**Matching a target volume per atom within a set of crystals of space group P2/m that contain fluorine**

A search is made among 8 crystals of space group P2/m that contain fluorine for a volume per atom of 12.144 Å³, within 0.200 Å³. One candidate at a time is calculated, with PBE in VASP.

Known in advance for all candidates is the mean atomic mass, given in the following table.

| candidate | mean atomic mass (u) |
|---|---|
| BaTiF6 | 37.40 |
| LaLuF6 | 53.48 |
| BaSnF6 | 46.25 |
| LaScF6 | 37.23 |
| NaLiSc2F8 | 22.65 |
| Li6BrF5 | 18.04 |
| BaSiF6 | 34.93 |
| ZnCo3F8 | 32.85 |

The choice was guided by earlier results for crystals of space group P2/m that contain fluorine: where the mean atomic mass is higher, the volume per atom is mostly larger as well. The first candidate is BaSnF6, with a volume per atom of 16.888 Å³. The value lies above the target. A lower mean atomic mass is therefore sought, and NaLiSc2F8, at 22.65 u, gives 12.127 Å³. With this, a crystal matching the target of 12.144 Å³ is identified. The search ends here.